This search addresses the pressure at which CdTe (wurtzite) attains a lattice parameter a of 4.581 Å (tolerance 0.003 Å), using SIESTA at the WC level. The search was confined to the discrete settings 0, 0.5, 1 and 1.5 GPa.

A value of 4.547 Å results from the initial calculation at 1.5 GPa.

0.5 GPa was tried next, because the value so far was too low and pressure usually shortens the lattice parameters. It gave 4.583 Å. The result falls within the tolerance, and the search was terminated at this point.